For ZrTiSi4 (Amm2), the biaxial strain in the (100) plane that gives a density of 4.525 g/cm³, within 0.020 g/cm³, is sought with MACE-MPA-0 calculations in MACE. The search is limited to runs at -3.6, -2.4, -1.2 and 0 %.

The first run, at -1.2 %, gives 4.559 g/cm³.

The value so far is too high. Since stretching a crystal usually lowers its density, the next run uses 0 %, which gives 4.483 g/cm³.

The search ends without a match. The target of 4.525 g/cm³ falls between the results for -1.2 % and 0 %, both outside tolerance. -1.2 % comes closest with 4.559 g/cm³, and linear interpolation puts the target at about -0.7 %.